## A search by minimum direct gap among crystals that contain arsenic

Which of 11 crystals that contain arsenic has a minimum direct gap of 1.12 eV, within 0.04 eV? We calculate the minimum direct gap with LDA in GPAW 26.7.0, one candidate at a time. We use crystal structures that PBEsol relaxed beforehand. The table below lists the mean atomic mass of each candidate, which is already known:

```json
[
  {"candidate": "Ga7As3P4", "structure": "R3", "mean atomic mass (u)": 59.8},
  {"candidate": "GaAl3As4", "structure": "Cm", "mean atomic mass (u)": 56.3},
  {"candidate": "Al2AsP", "structure": "F-43m", "mean atomic mass (u)": 40.0},
  {"candidate": "AlGa2As3", "structure": "Cm", "mean atomic mass (u)": 65.2},
  {"candidate": "AgAsO2", "structure": "C2", "mean atomic mass (u)": 53.7},
  {"candidate": "Al2InAsP2", "structure": "Imm2", "mean atomic mass (u)": 50.9},
  {"candidate": "Ga3As2P", "structure": "I-4m2", "mean atomic mass (u)": 65.0},
  {"candidate": "RbMg4ScAs4", "structure": "P2/m", "mean atomic mass (u)": 52.7},
  {"candidate": "Al2GaAs2P", "structure": "Imm2", "mean atomic mass (u)": 50.8},
  {"candidate": "Al3GaAs2P2", "structure": "Pm", "mean atomic mass (u)": 45.3},
  {"candidate": "Tl3AsS3", "structure": "R3m", "mean atomic mass (u)": 112.0}
]
```

Among crystals that contain arsenic, a higher mean atomic mass mostly goes with a smaller minimum direct gap, as earlier results show. The search uses this to choose its candidates.

The search starts with AlGa2As3, whose minimum direct gap comes out as 0.56 eV. Too low, so we pick a crystal with a lower mean atomic mass, namely Al3GaAs2P2 at 45.3 u. It yields 1.20 eV. A linear estimate gives a mean atomic mass of about 47.8 u. Al2GaAs2P comes nearest among the remaining candidates, with 50.8 u, and its result is 1.57 eV. Al2GaAs2P does not follow the rule of thumb: its result lies further from the target, so more than the mean atomic mass matters. Since the value is too high, we choose Ga3As2P, with a higher mean atomic mass of 65.0 u. The calculation gives 0.75 eV. A linear estimate from the last two results points to a mean atomic mass near 58.6 u. The closest remaining candidate is Ga7As3P4 (59.8 u), which yields 1.12 eV. That matches the target of 1.12 eV, and the search stops after five runs.